At which pressure does Si (diamond) reach a lattice parameter a of 5.4478 Å, within 0.0040 Å? We answer this with PBE calculations in ABINIT. Only the settings 0, 1, 2 and 4 GPa are available for runs.

We start at 2 GPa and obtain 5.4302 Å. So far the result is too low. Given that pressure usually shortens the lattice parameters, 0 GPa is the natural next step, and it gives 5.4693 Å. From a straight line through the two latest results, the target should lie near 1.1 GPa. The closest setting, 1 GPa, gives 5.4493 Å. Since this falls within the tolerance, no further run is needed.